Share of P replaced by Sb as a control parameter for the mean nearest-neighbour distance of BP (wurtzite)

Aim of this experiment: find the share of P replaced by Sb that brings the mean nearest-neighbour distance of BP (wurtzite) to 1.9813 Å (tolerance 0.0100 Å). Method: PBEsol, as implemented in VASP 6.6.1. The runs can only be carried out at the following settings: 0, 16.7, 66.7, 83.3 and 100 %.

Run 1 is made at 83.3 %. Result: 2.1256 Å. That is too high. With one run we cannot tell which way to go, so a second run is made at 66.7 %. It gives 2.0526 Å.

The direction was right, but the step was too short. The next run is at 16.7 %, further on. It gives 1.9782 Å. That is close enough to the target, and no further run is needed. Between the runs, an interpolation puts the exact target of 1.9813 Å near 18.8 %.